The aim is to find, among 9 crystals of space group P4/mmm, a crystal whose volume per atom is 16.5 Å³ to within 0.7 Å³. Candidates were calculated one after another using PBE in VASP.

The following table gives the previously known mean atomic mass for every candidate.

| candidate | mean atomic mass (u) |
|---|---|
| AlGa2Sb3 | 88.62 |
| Ti3Ta5 | 131.04 |
| BiSb2Se | 132.87 |
| V | 50.94 |
| Be3S5 | 23.42 |
| CaYI4 | 106.10 |
| PtWS4 | 84.53 |
| YAl3N4 | 28.23 |
| BF | 14.90 |

The selection is guided by earlier results for crystals of space group P4/mmm: in these, a higher mean atomic mass mostly goes with a larger volume per atom.

1. The search begins with Be3S5, which gives 15.0 Å³.
2. To raise the result, a candidate with a higher mean atomic mass is needed. YAl3N4, at 28.23 u, gives 10.5 Å³.
3. With YAl3N4, the result departed from the target despite the rule of thumb. Other factors besides the mean atomic mass evidently play a part, and the search goes on. As the result falls short of the target, the search moves to a higher mean atomic mass. The next candidate, V (50.94 u), yields 15.3 Å³.
4. As the result falls short of the target, the search moves to a higher mean atomic mass. The next candidate, PtWS4 (84.53 u), yields 17.0 Å³.

The result falls within the tolerance, so this crystal is the one that was looked for, and the search ends after four runs.